This section records a search for the biaxial strain in the (0001) plane at which the band gap of MgS (wurtzite) equals 3.08 eV to within 0.02 eV. All runs used LDA in FLEUR. Before the calculations, the crystal structures had been relaxed with PBEsol. The answer has to come from runs at -1.6, -0.8, 0, +0.8 and +1.6 %, as I cannot run at any other setting.

A first calculation at -0.8 % gives 3.29 eV.

Too high, but from one run alone I could not tell which way to move. A second run at 0 % gives 3.19 eV.

The linear estimate from the last two runs is about +0.88 %. I used +0.8 %, the nearest setting available, and it gives 3.09 eV.

The result meets the target of 3.08 eV within the tolerance, so the search ends after three runs.